# A search among crystals that contain oxygen for a chosen mean nearest-neighbour distance

Among 15 crystals that contain oxygen, I wanted to find one with a mean nearest-neighbour distance of 2.1872 Å, allowing 0.0200 Å. Rather than calculating all of them, I computed the mean nearest-neighbour distance with SevenNet-0 in SevenNet for one candidate after another.

The following table shows the mean atomic mass for each candidate, known in advance.

```
candidate,structure,mean atomic mass (u)
HfTi3O8,I-42m,37.51
BaRu2PbO6,Imm2,64.27
LiOsO3,R-3c,49.03
BaZr2SnO6,Pmm2,53.45
LaAlPbO4,I4mm,62.44
Li4TeSeO8,Amm2,25.88
KSrHfBiO6,F-43m,61.02
Bi4INO4,C2/m,104.08
CuO2,Fd-3m,31.85
SrO,rock salt,51.81
AlGaIn2Cd2O8,C2/m,48.51
Mg3ZnSi2O8,R-3m,23.03
YTaO4,P2/c,55.64
Li6AsPO8,P23,17.22
PbZrO3,Pbam,69.28
```

For crystals that contain oxygen, previous results indicate that the mean nearest-neighbour distance is mostly larger when the mean atomic mass is higher. This tells me which candidate to take next.

I began with HfTi3O8, for which the mean nearest-neighbour distance comes out as 1.9097 Å.

The result is below the target. Moving to a higher mean atomic mass, I took BaRu2PbO6, at 64.27 u, which gives 2.1294 Å.

On a linear estimate, the target corresponds to a mean atomic mass of about 71.31 u. Among the candidates not yet tried, PbZrO3 is closest with 69.28 u. Its result is 2.1775 Å.

I stop here, since this crystal meets the target of 2.1872 Å.